SiGe15 (Pm): mean nearest-neighbour distance as a function of strain along [010] under uniaxial stress

Calculations with MACE-MPA-0, performed in MACE 0.3.16, were used to establish at which strain along [010] under uniaxial stress the mean nearest-neighbour distance of SiGe15 (Pm) came to 2.444 Å within a tolerance of 0.001 Å. No settings other than -4.5, -3, -1.5 and 0 % could be used for the runs.

Starting at -4.5 %, the calculation gave a value of 2.435 Å. The current value was too low, and because stretching a crystal usually moves its atoms apart, the search turned to the side this implied. At -1.5 % the result was 2.454 Å. From a linear estimate based on the last two runs, the target was expected at about -3.1 %. The next run, at -3 %, gave 2.444 Å. The value was within the tolerance, so the search concluded after three runs.

All runs from the preceding account are collected in the table below, in chronological order.

| strain (%) | mean nearest-neighbour distance (Å) |
|---|---|
| -4.5 | 2.435 |
| -1.5 | 2.454 |
| -3 | 2.444 |